For 11 crystals of space group Cmcm, the question is which one has a minimum direct gap of 0.9 eV, give or take 0.1 eV. The minimum direct gap of each candidate is calculated in turn with PBEsol in VASP 6.6.1. The table below lists the mean nearest-neighbour distance of each candidate, taken from earlier calculations.

```
candidate	mean nearest-neighbour distance (Å)
LiTaO3	1.90
NaTaO3	2.08
Cs2PbO3	2.38
SrCaTi2O6	2.06
CsAu2Br3	2.79
KTaO3	2.02
NaBF4	1.56
ZnSi2O5	1.74
La3NbO7	2.15
K2AuAs	2.92
BaCdSO	2.43
```

Within crystals of space group Cmcm, earlier results point to a smaller minimum direct gap for those with a larger mean nearest-neighbour distance, in most cases. This serves as a guide in the search.

Starting with La3NbO7, the calculation gives 3.0 eV. That is too high, so a crystal with a larger mean nearest-neighbour distance comes next: BaCdSO, with 2.43 Å. It gives 1.6 eV. The result exceeds the target. Moving to a larger mean nearest-neighbour distance, the next candidate is CsAu2Br3 (2.79 Å), which gives 1.4 eV. With the result too high, K2AuAs follows, having a larger mean nearest-neighbour distance of 2.92 Å. It gives 0.9 eV. The search ends here, since this crystal meets the target of 0.9 eV.